Which of 10 crystals of space group R3m has an elastic constant C12 of 45 GPa, within 1 GPa? We calculate the elastic constant C12 with PET-OMAD-S in UPET, one candidate at a time. From earlier calculations we already know the volume per atom of every candidate, as the following table shows.

| candidate | volume per atom (Å³) |
|---|---|
| Ge4SnPb4C | 28.3 |
| Zn3CdSe3S | 22.9 |
| B5SbAs2P2 | 13.6 |
| LiAlPBr | 23.5 |
| Al2GaIn2As5 | 25.0 |
| In7Sb5As2 | 32.7 |
| BaTiO3 | 12.8 |
| ZrHfC | 16.5 |
| Ga4Sb2AsP | 24.8 |
| AgSbSeS | 21.5 |

Among crystals of space group R3m, a larger volume per atom has mostly gone with a lower elastic constant C12 in earlier results. This guides which candidate to try next.

Ga4Sb2AsP is the first candidate. Its result is 37 GPa. The value is too low. AgSbSeS, whose volume per atom is smaller at 21.5 Å³, comes next and gives 58 GPa. From a straight line through the two most recent results, the target corresponds to a volume per atom of about 23.5 Å³. The closest remaining crystal is LiAlPBr (23.5 Å³), with a result of 46 GPa. This crystal therefore meets the target of 45 GPa, and the search is complete.